### Locating a prescribed volume per atom within a set of crystals of space group R-3m

The search covers 13 crystals of space group R-3m. The target is a volume per atom of 19.5 Å³ with a tolerance of 0.7 Å³, and each candidate is calculated singly with PET-MAD-S 1.6 in UPET 0.3.1.

The table below lists the candidates together with their mean atomic mass, which is already known.

```
candidate,mean atomic mass (u)
SrZrN2,52
Pb5SeS4,124
Ni3Sn2O2,64
PdIr,149
Zn2AsI,83
Lu4Zn2CuIr,136
InAgS2,72
Sc3Zn2AlO8,30
Ga2SbCl,74
AlInBi2,140
ZrMoN2,54
ZnPbTe2,132
NbInS4,56
```

In crystals of space group R-3m, the volume per atom has mostly increased with the mean atomic mass in earlier results. The search relies on this tendency when choosing candidates.

The first candidate is Zn2AsI. Its volume per atom comes out as 22.3 Å³.

Since the result is too high, a candidate with a lower mean atomic mass is chosen. Ni3Sn2O2 has a mean atomic mass of 64 u and gives 14.5 Å³.

Fitting a straight line through the last two results points to a mean atomic mass of about 76 u. Ga2SbCl is the closest candidate left, at 74 u, and gives 24.4 Å³.

A linear estimate based on the two most recent results suggests a mean atomic mass of about 69 u. The nearest remaining crystal is InAgS2, whose mean atomic mass is 72 u. It gives 19.9 Å³.

It meets the target of 19.5 Å³ within the tolerance. The search ends after four runs.